## Finding the strain along [010] under uniaxial stress that gives W2Mo (Fmmm) a chosen Fermi velocity

At what strain along [010] under uniaxial stress does W2Mo (Fmmm) reach a Fermi velocity of 7.59 ×10⁵ m/s, to within 0.02 ×10⁵ m/s? Calculations with PBEsol in CP2K answer this. The crystal structures were relaxed beforehand with r2SCAN. The runs are restricted to -0.75, 0, +0.75 and +1.5 %. No other settings can be used.

The search begins with a run at 0 %, giving 7.69 ×10⁵ m/s. The value is too high, but one run alone does not tell us which way to move. A second run at -0.75 % gives 7.78 ×10⁵ m/s. A straight line through the last two runs reaches the target at about +0.83 %. The nearest available setting is +0.75 %, which gives 7.58 ×10⁵ m/s. The result lies within the tolerance, which ends the search after three runs.

The table below lists every run described above, in the order they were carried out.

```
strain (%)	mean Fermi velocity (×10⁵ m/s)
0	7.69
-0.75	7.78
0.75	7.58
```